The question was at which strain along [001] under uniaxial stress the density of Pd2TeSeS2 (Pc) would reach 5.750 g/cm³, within 0.008 g/cm³, and we answered it with PET-MAD-S 1.6 calculations in UPET. Only the settings 0, +1.2, +2.4 and +3.6 % are admissible for the calculations.

We started at 0 % and got 5.809 g/cm³. Since stretching a crystal usually lowers its density, and our value was too high, we went to +2.4 % next. It came out at 5.691 g/cm³.

We drew a straight line through the last two points, which hit the target near +1.2 %. We ran at +1.2 %, the closest setting we had, and got 5.745 g/cm³. The run at +1.2 % gave 5.745 g/cm³, which met the target of 5.750 g/cm³. In all we had made three runs.